The mean nearest-neighbour distance of Ti2Al2RhRu3 (P4/mmm) should come to 2.5559 Å, give or take 0.0020 Å. We vary the biaxial strain in the (001) plane and compute the mean nearest-neighbour distance with PBEsol in GPAW 26.7.0. The search is limited to -2, -1, 0, +1 and +2 %. Runs at other settings are not possible.

Starting at 0 % yields 2.5764 Å.

So far the result is too high. We know that stretching a crystal usually moves its atoms apart. This points to −2 %, which gives 2.5553 Å.

The value is close enough. The search ends after two runs.

Exactly 2.5559 Å would need about −1.94 %, by interpolation between runs.